Using PBEsol in CP2K 2026.2, I searched for the strain along [100] under uniaxial stress that brings the volume per atom of SiGe (Cm) to 22.04 Å³, within 0.04 Å³. The settings are limited to -3, -1.5, 0, +1.5 and +3 %, so any run has to use one of them.

The search began at 0 %, with a result of 21.86 Å³. The value so far is too low. Since stretching a crystal usually gives it more volume, I moved to +1.5 %, which gave 22.05 Å³. Since this lies within the tolerance, no further runs were needed. The search took two runs in total. By interpolating between the runs, I place the exact target of 22.04 Å³ at about +1.42 %.